Here, PBEsol calculations in Quantum ESPRESSO locate the strain along [11-20] under uniaxial stress that gives MoN (NiAs type) a density of 9.150 g/cm³ to within 0.010 g/cm³. Runs are possible at 0, +1.5, +3 and +4.5 % only.

A first run at 0 % returns 9.355 g/cm³.

So far the result is too high, and stretching a crystal usually lowers its density. The next run therefore uses +3 % and yields 9.215 g/cm³.

By a linear estimate from the last two runs, the target lies at about +4.4 %. At the nearest setting, +4.5 %, the result is 9.149 g/cm³.

With this result inside the tolerance, the search concludes after three runs.